We look for the share of Sb replaced by As at which InSb (zinc blende) has a mean nearest-neighbour distance of 2.8712 Å. A deviation of up to 0.0100 Å is accepted. Each run is a PBE calculation with Quantum ESPRESSO 7.5. The list of possible settings is fixed: 0, 25, 50, 75 and 100 %. Runs at other settings are not possible.

The first run, at 75 %, gives 2.7151 Å. This is too low. One run does not show which way to go, so we try 100 % next. It gives 2.6795 Å. The direction was wrong. The next run is at 50 %, on the other side, and it gives 2.7470 Å.

The last change helped but did not reach the target. We go further, to 25 %, and get 2.7763 Å. The direction was right, but the step was too small. The next run is at 0 %, and it gives 2.8700 Å. That is close enough to 2.8712 Å. We stop after five runs.

Below is a record of each run. The first row is the first run made.

```
share replaced (%)  mean nearest-neighbour distance (Å)
75                                               2.7151
100                                              2.6795
50                                               2.7470
25                                               2.7763
0                                                2.8700
```